The task was to determine the pressure that brings the volume per atom of Sn (I4_1/amd) to 25.75 Å³ within 0.10 Å³. I used PBE+D3(BJ) in CP2K for this. Please keep in mind that the runs are restricted to 0, 1.5, 3 and 4.5 GPa.

A first run at 0 GPa gave a value of 27.75 Å³. With the result too high, I relied on the fact that pressure lowers the volume per atom. That points towards 1.5 GPa, which gave 27.01 Å³. A linear estimate based on the last two runs gives about 4.1 GPa, so I took the nearest available setting, 4.5 GPa. It gave 25.79 Å³. With this result the target is met within the tolerance, after three runs.